## Searching crystals that contain phosphorus for a target volume per atom

Using SevenNet-0 in SevenNet, the volume per atom is calculated candidate by candidate until one of the 10 crystals that contain phosphorus comes within 0.50 Å³ of 13.45 Å³.

Already available for all candidates is the mean atomic mass, given in this table.

| candidate | structure | mean atomic mass (u) |
|---|---|---|
| ScBP2 | Amm2 | 29.43 |
| MgGeAsP | I2_12_12_1 | 50.71 |
| Li3P | Fm-3m | 12.95 |
| CdSnP2 | P-4m2 | 73.27 |
| NbMnP2 | P-3m1 | 52.45 |
| Ga3BP4 | P-43m | 42.98 |
| Ga3As2P | P3m1 | 65.00 |
| Ba8P4H2O | I4/mmm | 82.70 |
| AlGa2P3 | P3m1 | 43.23 |
| CdSiP2 | R3m | 50.61 |

The choice of candidates follows a pattern seen in earlier results for crystals that contain phosphorus: a higher mean atomic mass mostly comes with a larger volume per atom.

Starting with MgGeAsP, the calculation gives 23.97 Å³. Since the value is above the target, a candidate with a lower mean atomic mass is chosen: Li3P, at 12.95 u. Its result is 13.19 Å³. The search ends here, since this crystal meets the target of 13.45 Å³.